## Screening crystals of space group C2/m for a given formation energy

The question is which of 12 crystals of space group C2/m has a formation energy within 0.08 eV/atom of -1.77 eV/atom. r2SCAN calculations in VASP 6.6.1 are done for one candidate at a time.

For each candidate, the mean nearest-neighbour distance is already known from earlier calculations and is shown in the table.

```
candidate     mean nearest-neighbour distance (Å)
HgSn5Se6                                    2.949
TlCu7O4                                     1.901
GeBiSbTe4                                   2.996
SrAg2SnS4                                   2.672
Pb8TeSe7                                    3.092
ZrTiSn2S8                                   2.500
Na2MnO3                                     2.033
TiRuBi2O6                                   2.034
Y4Hf2TiSnO14                                2.075
SiGeSn2                                     2.537
TiMo                                        2.602
Zr3CN2                                      2.301
```

For crystals of space group C2/m, earlier results indicate that the formation energy is mostly higher when the mean nearest-neighbour distance is larger. This rule guided the next choice.

The first candidate is Y4Hf2TiSnO14, with a formation energy of -3.62 eV/atom. Since the value is too low, the next candidate should have a larger mean nearest-neighbour distance. SrAg2SnS4 (2.672 Å) is chosen and gives -0.77 eV/atom. A straight line through the last two results puts the target at a mean nearest-neighbour distance of about 2.463 Å. Of the crystals left, ZrTiSn2S8 comes nearest, at 2.500 Å, and gives -1.01 eV/atom. The result is too high, so a crystal with a smaller mean nearest-neighbour distance is chosen next: Zr3CN2, with 2.301 Å. It gives -1.73 eV/atom. With this result the search is complete: this crystal is the one required.